Among 13 crystals of three elements, we looked for a band gap of 3.215 eV, within 0.200 eV. The band gap was computed with PBEsol+D3 in PySCF 2.15.1 for one candidate at a time. The crystal structures had been relaxed beforehand with PBEsol. For each candidate, the table gives the known mean atomic mass.

```
candidate         structure  mean atomic mass (u)
Al3SbP2               I-4m2                  44.1
AlInP2                 P3m1                  50.9
Si2CO6                   C2                  18.2
ZnCd3Te4              P-43m                 114.1
Li4SeS               P4/mmm                  23.1
AlIn3P4               P-4m2                  61.9
Si2N2O               Cmc2_1                  20.0
K4ZnP2                 R-3m                  40.5
Cd2TeS                 P3m1                  96.1
Zn2SeS                   Cm                  60.4
ZnCd3Se4              P-43m                  89.8
AlBiO3     cubic perovskite                  56.8
AlSbP2                 P3m1                  52.7
```

For crystals of three elements, earlier results show that the band gap is mostly smaller where the mean atomic mass is higher. The search made use of this. We began with Si2N2O, which gives 4.928 eV. The result exceeds the target. Al3SbP2, with its higher mean atomic mass of 44.1 u, gives 0.859 eV. A linear estimate places the target near a mean atomic mass of 30.1 u. The closest remaining candidate is Li4SeS, with 23.1 u, which gives 3.256 eV. This crystal meets the target of 3.215 eV, and the search ends.